The minimum direct gap across films that contain zirconium: locating a target value

For 10 films that contain zirconium, the minimum direct gap is computed candidate by candidate with PBE in VASP 6.6.1 until one reaches 2.56 eV within 0.05 eV.

For each candidate, the mean nearest-neighbour distance is available from earlier calculations and is given in the table below.

```
candidate          crystal structure                    film  mean nearest-neighbour distance (Å)
ZrGeTe4(110)                  Cmc2_1                   7.7 Å                               2.7367
ZrSO(100)                     P4/nmm                   5.4 Å                               2.2856
Zr2SnO6(010)                       –  8 Å, Sn at the surface                               2.0270
Zr2WO6(010)                        –   8 Å, W at the surface                               1.9743
ZrHfNi2Sn2(11-20)                R3m                   4.3 Å                               2.4954
ZrTiS4(010)                   P2_1/m                   7.5 Å                               2.3359
CaZrPN(11-20)                    R3m                   5.3 Å                               2.2666
ZrSnSe4(110)                    Imma                   5.4 Å                               2.5606
ZrSiN2O(010)                      Cc                  11.5 Å                               1.7278
MgZrN2(10-10)                   R-3m                   3.7 Å                               2.0204
```

Candidates are ordered using a trend found earlier for films that contain zirconium, in which a larger mean nearest-neighbour distance mostly goes with a smaller minimum direct gap.

1. Starting with Zr2WO6(010), the minimum direct gap is 1.50 eV.
2. The value falls short of the target. ZrSiN2O(010), whose mean nearest-neighbour distance is smaller at 1.7278 Å, is calculated next. It gives 2.59 eV.

As this result lies within tolerance of the target value, this crystal is the one sought.